Looking through crystals of space group P4/mmm that contain niobium for a given density of states near the Fermi level

The question is which of 11 crystals of space group P4/mmm that contain niobium has a density of states near the Fermi level of 1.2 states/eV per atom, within 0.1 states/eV per atom. We calculate the density of states near the Fermi level with AM05 in VASP 6.6.1, one candidate at a time. So before starting, here is the mean nearest-neighbour distance of each candidate, as found in earlier calculations.

<table>
<tr><th>candidate</th><th>mean nearest-neighbour distance (Å)</th></tr>
<tr><td>TiNbCN</td><td>2.150</td></tr>
<tr><td>NbSnPb2O6</td><td>2.192</td></tr>
<tr><td>TaNb</td><td>2.736</td></tr>
<tr><td>HfNb3</td><td>2.853</td></tr>
<tr><td>Ba2TiNbO6</td><td>2.171</td></tr>
<tr><td>Ba2HfNbO6</td><td>2.230</td></tr>
<tr><td>TiNbAl2Ru4</td><td>2.623</td></tr>
<tr><td>Ba2ZrNbO6</td><td>2.233</td></tr>
<tr><td>TiNbPC</td><td>2.325</td></tr>
<tr><td>TiNbAl2Ni4</td><td>2.538</td></tr>
<tr><td>HfNbC2</td><td>2.250</td></tr>
</table>

For crystals of space group P4/mmm that contain niobium, the mean nearest-neighbour distance and the density of states near the Fermi level have mostly risen together in earlier results: a larger mean nearest-neighbour distance, a higher density of states near the Fermi level. That tells us where to look next. For the first run we take NbSnPb2O6 and get 0.4 states/eV per atom. Since that's too low, we look for a larger mean nearest-neighbour distance. For TiNbAl2Ru4 the mean nearest-neighbour distance is 2.623 Å, and the result is 0.6 states/eV per atom. Too low. We go to a larger mean nearest-neighbour distance and take HfNb3, whose mean nearest-neighbour distance is 2.853 Å. That gives 1.5 states/eV per atom. The linear estimate says a mean nearest-neighbour distance of about 2.776 Å. The best match left is TaNb, with 2.736 Å, and it comes out at 1.2 states/eV per atom. That is within the tolerance, so this crystal is the one we were looking for, found after four runs.